# Screening of crystals that contain titanium for maximum zone-centre phonon frequency without LO shift

Which of 14 crystals that contain titanium has a maximum zone-centre phonon frequency without LO shift of 759.1 cm⁻¹, within 20.0 cm⁻¹? The maximum zone-centre phonon frequency without LO shift is calculated for one candidate at a time with SevenNet-0 in SevenNet.

For each candidate the mean atomic mass is known beforehand:

```
candidate          mean atomic mass (u)
Ti2TaSiC2 (P-6m2)                    55
MgTiO3 (P4mm)                        24
Hf2Ti3MoN6 (Cm)                      57
Ti3Mn4Mo (Fmmm)                      57
TiNb2CN2 (P-6m2)                     46
Li2TiWO6 (P4/mmm)                    34
Ti3Nb3Bi2 (R32)                     105
TiSiN2O (Cc)                         24
CaTi2PbO6 (Imm2)                     44
Ti3Co2Mo (Fmm2)                      60
SrTi2PbO6 (P4mm)                     49
Y2TiAlO6 (Fm-3m)                     35
YTi2AgO6 (Pmn2_1)                    39
Sr2ZrTiO6 (Fm-3m)                    41
```

Candidates are selected according to a trend among crystals that contain titanium: earlier results show that a higher mean atomic mass mostly goes with a lower maximum zone-centre phonon frequency without LO shift.

1. Ti3Mn4Mo is taken first and gives 291.9 cm⁻¹.
2. Since the value is too low, TiSiN2O follows, with its lower mean atomic mass of 24 u. The result is 900.3 cm⁻¹.
3. The last two results, joined by a straight line, point to a mean atomic mass near 32 u. Among those left, Li2TiWO6 at 34 u is closest, and it gives 842.1 cm⁻¹.
4. A straight line through the last two results puts the target at a mean atomic mass of about 48 u. Of those left, SrTi2PbO6 comes nearest (49 u) and gives 770.2 cm⁻¹.

The search ends here, as this crystal fulfils the requirement.